Determination of the share of Rb replaced by Cs that yields a prescribed density in RbAsO2 (Pbcm)

A sequence of runs with PBEsol in Quantum ESPRESSO 7.5 is carried out to identify the share of Rb replaced by Cs at which the density of RbAsO2 (Pbcm) equals 4.39 g/cm³ within 0.02 g/cm³. The settings considered here are restricted to 0, 25, 50, 75 and 100 %.

The search is begun at 50 %, where 4.27 g/cm³ is found. The value is too low. To determine which way the setting should be changed, a further run is performed at 0 %, which gives 4.05 g/cm³. From a straight line through the two most recent results, the target is expected at about 77 %. The run is made at 75 %, the nearest available setting, and gives 4.39 g/cm³. With this value, the target of 4.39 g/cm³ is met within the tolerance, so the search was ended after three runs.

The following table gathers every run reported here, in order of execution.

| share replaced (%) | density (g/cm³) |
|---|---|
| 50 | 4.27 |
| 0 | 4.05 |
| 75 | 4.39 |